The task in this entry is to find the strain along [100] under uniaxial stress at which the volume per atom of Si2Ge3SnN8 (Pm) comes to 12.555 Å³, with a tolerance of 0.009 Å³. I use MACE-MPA-0 in MACE 0.3.16. Only the settings -1.5, -0.75, 0, +0.75 and +1.5 % are open to calculation.

A first calculation at 0 % yields 12.602 Å³. I next try -0.75 %, because the current value is too high and stretching a crystal usually gives it more volume. The run gives 12.551 Å³.

With this value inside the tolerance, the search is complete after two runs. By interpolating between the runs I estimate that exactly 12.555 Å³ is reached at about -0.691 %.